### Searching crystals that contain selenium for a target minimum direct gap

We look for a crystal among 8 crystals that contain selenium with a minimum direct gap of 0.699 eV. A result within 0.070 eV counts. Each candidate is calculated on its own with PW91 in SIESTA. The structures used here come from an earlier relaxation with PBEsol.

The table below gives the known mean atomic mass of every candidate.

```
candidate           mean atomic mass (u)
Cd4Hg4Te7Se (P3m1)                   139
MgSe (wurtzite)                       52
Mg2Zn3Se2S3 (R3m)                     50
CsRbSe (P4/nmm)                       99
Cd5SeS4 (R3m)                         77
Pb5Se4S (I4/mmm)                     138
AlInSe3 (R3c)                         76
GaTlTeSe (Fmmm)                      120
```

I used a trend from earlier results for crystals that contain selenium. In these, a higher mean atomic mass mostly comes with a smaller minimum direct gap.

The first candidate is Mg2Zn3Se2S3. Its minimum direct gap comes out as 2.145 eV.

The value is too high, so the next crystal needs a higher mean atomic mass. We try CsRbSe (99 u) and get 1.996 eV.

The result is above the target. The next candidate should have a higher mean atomic mass. We choose Cd4Hg4Te7Se, at 139 u. It gives 0.162 eV.

Fitting a straight line to the last two results, we expect the target at a mean atomic mass of about 127 u. The best match left is GaTlTeSe, with 120 u. This gives 0.343 eV.

The closest result was GaTlTeSe's, at 0.343 eV. It is still outside the range where the wanted crystal should be. That range is 99 u to 120 u for the mean atomic mass, based on the results so far and the search rule. No untried candidate falls inside it, so the search ends here.